Sought: the pressure at which the mean nearest-neighbour distance of Nb4P2O (P-6m2) reaches 2.229 Å, within 0.001 Å. This is answered by calculations with PBEsol in VASP. No settings other than 0, 2, 4 and 8 GPa are available for runs.

A first run at 0 GPa gives 2.256 Å. So far the result is too high. It is known that pressure usually brings the atoms closer together. The next setting was therefore 4 GPa, which gave 2.242 Å. The last two runs, joined by a straight line, point to about 7.7 GPa. At 8 GPa, the nearest available, 2.229 Å is obtained. This result lies within the tolerance, so no further runs are needed. Total: three runs.